Take HfB2 (P6/mmm). Which share of Hf replaced by Ta gives it a Poisson's ratio of 0.1585, to within 0.0050? We'll find out by running PBEsol in VASP. We can't pick any setting we like. We can run at 0, 25, 50, 75 and 100 %, and only there.

First run: 75 %. Result: 0.2089.

The value is too high. To see which way it moves, we need a second run. At 25 % it's 0.1611.

That is inside the tolerance. We end the search after two runs.